Sn (Ia-3): adjusting share of Sn replaced by Ge to reach a target density

Target: a density of 5.777 g/cm³ for Sn (Ia-3), with a tolerance of 0.030 g/cm³. The setting to vary is the share of Sn replaced by Ge, and the calculations use PET-OMAD-S in UPET 0.3.1. Only the settings 0, 25, 50, 75 and 100 % are available, so the search is limited to these values.

At 25 %, the first result is 6.247 g/cm³.
That is too high. One run does not show which way to go, so a second run follows at 75 %. It gives 6.009 g/cm³.
The last step went the right way but not far enough, so we go further, to 100 %. It gives 5.782 g/cm³.
This meets the target of 5.777 g/cm³ within the tolerance. The search is complete.